# Which of the films that contain oxygen has the wanted ionisation energy?

Task: among 9 films that contain oxygen, find one with an ionisation energy of 6.756 eV, within 0.090 eV. Each candidate is calculated separately with PBE+U in SIESTA 5.4.2. The crystal structures were relaxed beforehand with PBEsol, a different method from the one used for these values.

Before starting, look at the band gap of the candidates, which earlier calculations provide:

| candidate | crystal structure | film | band gap (eV) |
|---|---|---|---|
| V2O5(010) | Pmmn | 17.3 Å | 1.4 |
| Sr2ZrTiO6(100) | I4/m | 5.6 Å | 3.9 |
| Ti5Se2O8(001) | – | 12 Å, Se at the surface | 0.7 |
| TiO2(010) | Pbca | 4.6 Å | 3.8 |
| ZrTiO4(010) | P2_1/m | 7.7 Å | 4.0 |
| HfTiO4(001) | C2/m | 14.5 Å | 3.3 |
| VTlO3(010) | Pbcm | 21.9 Å | 2.8 |
| Ti5S2O8(001) | – | 12 Å, S at the surface | 1.2 |
| NaCoO2(11-20) | R-3m | 5.8 Å | 0.9 |

For films that contain oxygen, the band gap and the ionisation energy mostly rise together in earlier results, with a larger band gap going with a higher ionisation energy. The choice below follows this.

1. The search begins with Ti5S2O8(001), whose ionisation energy is 6.581 eV.
2. Too low. A larger band gap is needed, so V2O5(010) (1.4 eV) is next, giving 6.341 eV.
3. Contrary to the rule of thumb, the result for V2O5(010) lies further from the target, which shows that band gap is not all that matters. We carry on. With the value below the target, VTlO3(010) is chosen for its larger band gap of 2.8 eV. It yields 6.675 eV.

So VTlO3(010) is the answer, with 6.675 eV, found after three runs.